At which thickness of a film with (100) faces does the mean nearest-neighbour distance of Ta2W (Fmmm) come to 2.7496 Å, within 0.0003 Å? This is determined by calculations with EAM in LAMMPS. No settings other than 4.8, 6.4, 8.1 and 9.7 Å can be run.

The first run, at 4.8 Å, gives 2.7386 Å. Setting 6.4 Å was chosen next. The first run, at the end of the available range, had given a value below the target, which leaves only settings on one side. The run with 6.4 Å gives 2.7484 Å.

The value moved toward the target without reaching it. A run further on, at 9.7 Å, yields 2.7495 Å. The search ends here, since the result is close enough to the target. Total: three runs.